# Finding the strain along [001] under uniaxial stress that sets the static permittivity of MgSe (rock salt)

For MgSe (rock salt), the strain along [001] under uniaxial stress is adjusted until the static permittivity comes to 22.28, within 0.80. The static permittivity is calculated with r2SCAN in the unnamed code. Runs are available only at 0, +1.2, +2.4 and +3.6 %.

The search starts at +1.2 %. The result is 17.90. The value is below the target. The direction is not yet known. A second run at +2.4 % gives 19.73.

A straight line through the last two runs reaches the target at about +4.1 %. The nearest available setting is +3.6 %. It gives 23.97. No setting meets the target of 22.28. The two neighbouring settings +2.4 % and +3.6 % give results on either side of it. Both miss the tolerance. The best available setting is +3.6 %, which gives 23.97. Linear interpolation puts the target near +3.1 %.